Objective: one of 9 films with (11-20) faces with an ionisation energy of 7.118 eV, to within 0.070 eV. Method: PBEsol in Quantum ESPRESSO 7.5, one candidate per run. Earlier calculations give the band gap of each candidate:

```
candidate          crystal structure   film  band gap (eV)
SrCdF4(11-20)                   R-3m  4.0 Å            4.4
Ba2SO(11-20)                    R-3m  4.1 Å            2.3
In3Sb2As(11-20)                 P3m1  9.0 Å            0.7
MgHgTeSe(11-20)                  R3m  8.9 Å            1.2
CdSiAs2(11-20)                   R3m  8.2 Å            0.3
AgHF2(11-20)                    R-3m  3.7 Å            2.5
AlGa2In2P5(11-20)                R3m  6.0 Å            0.5
MgZn3CdSe5(11-20)                R3m  4.1 Å            2.5
MgScGaO4(11-20)                  R3m  4.9 Å            3.1
```

The selection is guided by earlier results for films with (11-20) faces: in these, band gap and ionisation energy mostly increase together. The first calculation, for CdSiAs2(11-20), yields 4.907 eV. The last value lies below the target. Moving to a larger band gap, MgScGaO4(11-20) (3.1 eV) is calculated, and 5.637 eV is obtained. The value falls short of the target. SrCdF4(11-20), whose band gap is larger at 4.4 eV, is calculated next. It gives 7.152 eV. This crystal is therefore identified as the one sought, and no further candidates are examined.